The target is a density of 3.272 g/cm³ for Si5Sn (I-4m2), within 0.010 g/cm³. The setting to vary is biaxial strain in the (001) plane. Each run uses LDA in CP2K 2026.2. The settings at which a calculation may be performed are restricted to -3, -1.5, 0, +1.5 and +3 %.

The first result is 3.336 g/cm³. It comes from the run at 0 %.

So far the result was too high. It is known that stretching a crystal usually lowers its density. That pointed to +3 % as the next setting. The run gave 3.227 g/cm³.

Draw a straight line through the last two results. It meets the target near +1.8 %. The closest setting is +1.5 %, which gives 3.278 g/cm³.

This result is within the tolerance. In total the search used three runs.